We look for the share of B replaced by Ga at which the shear modulus of BP (zinc blende) reaches 46.9 GPa, within 3.0 GPa, and answer this with PET-OMAD-S calculations in UPET. At present the workflow accepts just the settings 0, 25, 50, 75 and 100 %.

We start at 0 % and get 133.6 GPa.
At the outermost setting the first run gives a value that is too high. The remaining candidates all lie on one side, and the next run, with 50 %, gives 70.9 GPa.
Drawing a straight line through the last two results, we expect the target at about 69 %. The closest setting we can use is 75 %, which gives 52.9 GPa.
We move in the right direction but fall short, so the next run is at 100 %, further on. It yields 45.0 GPa.
This falls within the tolerance, which completes the search in four runs.
An interpolation between the runs puts the exact value of 46.9 GPa at about 94.0 %.